# Screening crystals that contain cadmium for a crystal with a given minimum direct gap

The task is to pick, from 10 crystals that contain cadmium, a crystal with a minimum direct gap of 0.877 eV within 0.060 eV. We calculate the minimum direct gap with rSCAN in VASP, one candidate at a time. Earlier calculations provide the formation energy of each candidate, and we list these values here.

| candidate | structure | formation energy (eV/atom) |
|---|---|---|
| CdS2 | Pa-3 | -0.488 |
| CdO2 | Pa-3 | -0.701 |
| CdSe2 | Pa-3 | -0.450 |
| Cd3SeS2 | P3m1 | -0.769 |
| CdTe2 | Pa-3 | -0.299 |
| CdSiO3 | R-3c | -2.136 |
| Cd4HgSe5 | I-4m2 | -0.644 |
| MgCd2Te2S | I-4m2 | -0.771 |
| BeCd2Te2S | I-4m2 | -0.557 |
| Cd2HgF6 | P-3m1 | -2.220 |

For crystals that contain cadmium, a higher formation energy mostly goes with a smaller minimum direct gap, as earlier results show. We use this to choose among the candidates. For BeCd2Te2S, the first candidate, the result is 1.341 eV. The result is too high. Following the rule of thumb, we pick CdSe2, which has a higher formation energy of -0.450 eV/atom, and obtain 1.183 eV. Being above the target, this points to a higher formation energy, so we try CdTe2 at -0.299 eV/atom. It yields 0.905 eV. That settles the search: this crystal is the one that was looked for.